**Locating the strain along [100] under uniaxial stress that yields the required density in Zr8CN7 (C2/m)**

The aim is to find the strain along [100] under uniaxial stress at which the density of Zr8CN7 (C2/m) reaches 7.025 g/cm³, to within 0.006 g/cm³. This is determined from calculations with PET-MAD-S 1.6 in UPET 0.3.1. Runs can be carried out at 0, +1.2, +2.4 and +3.6 %, and nowhere in between.

The first run, at 0 %, gives 7.100 g/cm³.
At this stage the result is too high. It is known that stretching a crystal usually lowers its density, so the search moved to +2.4 %, which gave 7.021 g/cm³.
That is close enough to the target of 7.025 g/cm³, and the search stops after two runs.
By interpolation, a value of exactly 7.025 g/cm³ corresponds to about +2.28 %.